Which of 14 crystals of four elements has a band gap of 0.866 eV, within 0.070 eV? We calculate the band gap for one candidate at a time with HSE06+D3(BJ) in VASP 6.6.1. Before these calculations, all structures were relaxed with PBE+D3(BJ).

We already know the mean atomic mass of each candidate, collected in the table below.

```
candidate     structure  mean atomic mass (u)
Ga3InTe2Se2        P3m1                 92.14
BiSbTe2Se        P2_1/m                132.98
Bi2As2Te3Se3         Cm                118.75
AlIn3TeSe3         P3m1                 91.99
In4Te2SeS            Pm                103.19
GaInSeS              Pm                 73.89
K4SrSe2F2        P4/mmm                 48.88
Al4TeSeS2          P3m1                 47.33
AlInSeS              Pm                 63.21
Rb4SrSe2F2       P4/mmm                 69.49
Li2AlGaI8         I-42m                 93.82
GaIn3TeSe3         P3m1                 97.34
Bi2Sb2Te3Se3         Cm                128.12
InBSbN            P-6m2                 65.35
```

The choice is guided by earlier results for crystals of four elements: those whose mean atomic mass is higher mostly have a band gap that is smaller.

1. First up is Ga3InTe2Se2, which gives 0.564 eV.
2. The value falls short, so we move to GaInSeS, with a lower mean atomic mass of 73.89 u, and obtain 1.554 eV.
3. A linear estimate through the two most recent results gives a mean atomic mass of about 86.57 u. Of the candidates still available, AlIn3TeSe3 lies nearest at 91.99 u, and its result is 0.888 eV.

This is the crystal we were looking for, so the search stops here.